At which biaxial strain in the (0001) plane does the band gap of LiO (P6_3/mmc) reach 2.049 eV, within 0.006 eV? Calculations with PBEsol in VASP 6.6.1 answer this. Calculations are available only at -1.5, -0.75, 0, +0.75 and +1.5 %.

Starting at 0 %, the value is 2.113 eV.

A second run is needed to find the direction, as the value is too high. At −0.75 % it gives 2.085 eV.

By a straight line through the last two points the target lies at about −1.71 %. The run at −1.5 %, nearest to it, gives 2.052 eV.

The search therefore ends, since the result is within the tolerance.